Using PET-OMAD-S in UPET 0.3.1, we will search for the pressure at which the bulk modulus of LiF (rock salt) comes to 143.77 GPa, allowing a deviation of 3.00 GPa. In this tutorial, the only settings we can run are 0, 5, 10, 15 and 20 GPa.

As a first run, we take 0 GPa. This gives 85.61 GPa. Because we started at an extreme setting and the result was too low, there is only one direction left to go. Next comes 10 GPa, which gives 112.69 GPa. Using a straight line through the two latest results, the estimate is about 21.5 GPa. The closest setting we can use is 20 GPa, and it yields 143.20 GPa. This result is close enough to the target of 143.77 GPa, and the search stops here after three runs.